Goal: find the strain along [110] under uniaxial stress at which the volume per atom of PbS (rock salt) reaches 27.407 Å³, within 0.020 Å³. We run PBE calculations in CP2K. We can run the calculations only at 0, +1.5, +3 and +4.5 %.

Starting point 0 %. Result: 27.245 Å³.

So far the value is too low, and stretching a crystal usually gives it more volume. This points to +3 % as the next setting. It gives 27.562 Å³.

The linear estimate from the last two runs points to +1.5 %. We run at +1.5 %, the closest setting we have, and get 27.405 Å³.

This is within the tolerance, so the search stops here.

The following table collects the runs above in chronological order.

| strain (%) | volume per atom (Å³) |
|---|---|
| 0 | 27.245 |
| 3 | 27.562 |
| 1.5 | 27.405 |